Out of 10 crystals of space group Pm-3m, we want the one with an elastic constant C12 of 128.2 GPa, give or take 5.0 GPa. Each candidate gets its own PBEsol run in CP2K.

Earlier calculations gave the volume per atom for every candidate. The table lists them.

```
candidate  volume per atom (Å³)
Zr3TaC4                   12.18
YIn3N4                    13.30
Mg3PCl3                   20.07
Ti3SnC                    15.04
Ca4Te3Se                  30.22
Ca3ZnO                    22.10
Sr3AsBr3                  34.20
Ba3InO                    33.12
Y4PS3                     20.77
ZnNi3C                    10.39
```

In crystals of space group Pm-3m, earlier results link the two the other way round. A larger volume per atom mostly means a lower elastic constant C12. We let that steer the choice.

We start with Zr3TaC4. Its elastic constant C12 comes out at 120.0 GPa. Too low. So next we want a smaller volume per atom. That's ZnNi3C, at 10.39 Å³. It gives 129.6 GPa. That is within the tolerance of the target. So we have found it, after two runs.